Tuning the band gap of SiGeN2O (Cm) by varying the strain along [010] under uniaxial stress

The aim was a band gap of 3.33 eV for SiGeN2O (Cm), within 0.01 eV, by varying the strain along [010] under uniaxial stress. Calculations used PBE in SIESTA 5.4.2. Only -3, -1.5, 0, +1.5 and +3 % are available as settings for the runs.

At 0 %, the result is 3.27 eV.
Too low. The next run, at +1.5 %, shows which way to go: it gives 3.17 eV.
A straight line through the last two runs points to about −0.9 %. The run at −1.5 %, the nearest setting, gives 3.34 eV.
This meets the target within the tolerance. The search required three runs.